We want to find the biaxial strain in the (100) plane at which Tl2Cu2SnS4 (Ibam) has a density of 6.53 g/cm³, give or take 0.01 g/cm³. To do so, we run calculations with PBEsol in VASP 6.6.1. It helps to keep in mind that the calculations cover just -1.2, 0, +1.2 and +2.4 %, and nothing beyond these settings.

A first calculation at +2.4 % yields 6.47 g/cm³.

The value so far is too low. Since stretching a crystal usually lowers its density, the next setting to try is +1.2 %, on the side this points to. It gives 6.53 g/cm³.

This is close enough to the target of 6.53 g/cm³, so the search stops after two runs.